Goal: find the biaxial strain in the (11-20) plane at which the mean nearest-neighbour distance of ZrCl3 (P6_3/mcm) reaches 2.5472 Å, within 0.0007 Å. Calculations with PBE+D3(BJ) in VASP. The grid of settings is fixed at -2, -1, 0, +1 and +2 %, so every run has to use one of these.

At −2 % the result is 2.5366 Å.

Current result: too low. Because stretching a crystal usually moves its atoms apart, 0 % is the setting to try next. The run gives 2.5440 Å.

Drawing a line through the last two results gives about +0.9 %. At +1 % the result is 2.5473 Å.

2.5473 Å at +1 % is within tolerance. Search closed after three runs.

The table below lists every run from this entry in order of execution.

| strain (%) | mean nearest-neighbour distance (Å) |
|---|---|
| −2 | 2.5366 |
| 0 | 2.5440 |
| 1 | 2.5473 |